Finding the biaxial strain in the (100) plane that gives FeC5O5 (C2/c) a chosen density

I tried to determine the biaxial strain in the (100) plane at which FeC5O5 (C2/c) reaches a density of 1.827 g/cm³, allowing a deviation of 0.006 g/cm³. All runs were done with HSE06+D3 in VASP. My calculations are limited to the settings -2.4, -1.2, 0, +1.2 and +2.4 %.

My first run, at 0 %, gave 1.860 g/cm³. Because stretching a crystal usually lowers its density, and my value was too high, I tried +2.4 % next and obtained 1.798 g/cm³. I drew a straight line through my last two results, which crosses the target near +1.3 %. The nearest setting available was +1.2 %, giving 1.830 g/cm³. That is close enough to the target of 1.827 g/cm³, and the search ended after three runs.